**Adjusting the strain along [1-100] under uniaxial stress to bring GaN (wurtzite) to a target volume per atom**

Aim: find the strain along [1-100] under uniaxial stress at which GaN (wurtzite) has a volume per atom of 12.04 Å³ (tolerance 0.02 Å³). Method: optB88-vdW, run in SIESTA 5.4.2. Possible settings for the runs: -2.4, -1.2, 0, +1.2 and +2.4 % only.

At −1.2 % the result is 11.80 Å³. As the value is too low and stretching a crystal usually gives it more volume, the search moves to +1.2 %. This gives 11.95 Å³.

The last two runs, joined by a straight line, meet the target at roughly +2.6 %. Using +2.4 %, the nearest available, gives 12.03 Å³. That meets the target of 12.04 Å³ within tolerance. No further runs needed.